# The strain along [100] under uniaxial stress at which ZrTi2MoSi4 (Pm) reaches a given density

Using MACE-MPA-0 in MACE, we look for the strain along [100] under uniaxial stress that gives ZrTi2MoSi4 (Pm) a density of 5.29 g/cm³, within 0.01 g/cm³. For this question the available settings are 0, +1.2, +2.4 and +3.6 %, and the answer must be drawn from among them.

At 0 %, the starting point, the result is 5.36 g/cm³.

The value so far is too high. Since stretching a crystal usually lowers its density, the next setting lies on the side that corrects this, and it is +2.4 %. It gives 5.29 g/cm³. The result meets the target of 5.29 g/cm³ within the tolerance, which ends the search after two runs.